### Ionisation energy of K2S (antifluorite) as a function of thickness of a film with (111) faces

The question is which thickness of a film with (111) faces brings the ionisation energy of K2S (antifluorite) to 3.325 eV, within 0.003 eV. It is answered by r2SCAN calculations carried out with VASP 6.6.1. Runs are available at 4.2, 8.5, 12.7 and 17 Å and at no intermediate or further settings.

The first run, at 4.2 Å, gives 3.244 eV. The first run used a setting at one end of the available range, and the result was too low. Only settings on one side are therefore left, and 12.7 Å was run next. It gave 3.332 eV. The target lies between the results at 4.2 Å and 12.7 Å, so the next run is at 8.5 Å, between them. It gives 3.325 eV. This meets the target within the tolerance. The search stops here, with three runs made in total.